Target: a substitution energy of 1.7 eV (within 0.2 eV) among 10 point defects in crystals that contain germanium. Candidates are calculated one at a time with PBE using VASP.

For each candidate, the change in volume per atom is known from earlier calculations:

| candidate | crystal structure | defect | change in volume (%) |
|---|---|---|---|
| FeCo2Ge | Heusler | Ni-doped, cell of 32 atoms | -0.1 |
| Si5GeN8 | Pm | Se-doped, cell of 28 atoms | 6.4 |
| Si6GeC5 | Cm | B-doped, cell of 24 atoms | 1.6 |
| Mg2SiGeN4 | Pc | C-doped, cell of 32 atoms | 1.2 |
| Si3GeC4 | P3m1 | As-doped, cell of 32 atoms | 4.8 |
| SiGe2SnO8 | Cmm2 | Ga-doped, cell of 24 atoms | 1.4 |
| Si2GeSn | P3m1 | Bi-doped, cell of 36 atoms | 0.9 |
| Si3Ge | R3m | As-doped, cell of 28 atoms | -0.4 |
| Ge7C | P-43m | Si-doped, cell of 32 atoms | 3.0 |
| SiGeN2O | P2_1 | In-doped, cell of 30 atoms | 3.5 |

In earlier results for point defects in crystals that contain germanium, those whose change in volume per atom is larger mostly have a higher substitution energy. The selection follows this rule, restricted to point defects in crystals that contain germanium. Si-doped Ge7C comes first and gives -2.6 eV. Too low: the search moves to a larger change in volume per atom, choosing Se-doped Si5GeN8 (6.4 %). The result is 6.4 eV. Drawing a straight line through the last two results gives a change in volume per atom near 4.6 %. As-doped Si3GeC4, with 4.8 %, is the closest left and gives 3.6 eV. The last two results, joined by a straight line, point to a change in volume per atom of about 3.7 %. Of the remaining crystals, In-doped SiGeN2O (3.5 %) is nearest, with 2.8 eV. The search did not find the wanted crystal. Its change in volume per atom should fall between 3.0 % and 3.5 %, going by the rule followed and the results from four runs. No candidate left untried lies in that interval. The closest result was for In-doped SiGeN2O, with 2.8 eV.